So here's the problem: for Si3Sn2 (Cm), what biaxial strain in the (001) plane gives a mean nearest-neighbour distance of 2.4724 Å, to within 0.0010 Å? We'll work it out with PBEsol calculations in the unnamed plane-wave code. We can only run the calculation at a fixed set of settings, namely -1, 0, +1 and +2 %.

The first run, at 0 %, gives 2.4636 Å.
The current value is too low. It is known that stretching a crystal usually moves its atoms apart. Following that, the next setting is +2 %, with a result of 2.4819 Å.
Using a straight line through the two latest runs, we'd expect the target at about +1.0 %. We run the nearest setting, +1 %, and get 2.4727 Å.
At +1 %, with 2.4727 Å, we're within the tolerance, and we can stop after three runs.

The runs from the steps above are collected in the table below, in order.

```
strain (%)  mean nearest-neighbour distance (Å)
0                                        2.4636
2                                        2.4819
1                                        2.4727
```